Finding the biaxial strain in the (001) plane that gives GeO2 (rutile) its wanted volume per atom

We ask at which biaxial strain in the (001) plane the volume per atom of GeO2 (rutile) reaches 9.58 Å³, within 0.02 Å³, and answer this with calculations using PET-OMAD-S in UPET. Only the settings -1.2, 0, +1.2 and +2.4 % enter the calculations, so the answer must come from among them.

Starting at -1.2 %, we find 9.26 Å³. The value so far is too low. Since stretching a crystal usually gives it more volume, the search moves to 0 %, which gives 9.42 Å³. A straight line through the last two runs reaches the target at about +1.2 %. The nearest available setting is +1.2 %, and it gives 9.58 Å³. The value now falls within the tolerance, which ends the search after three runs.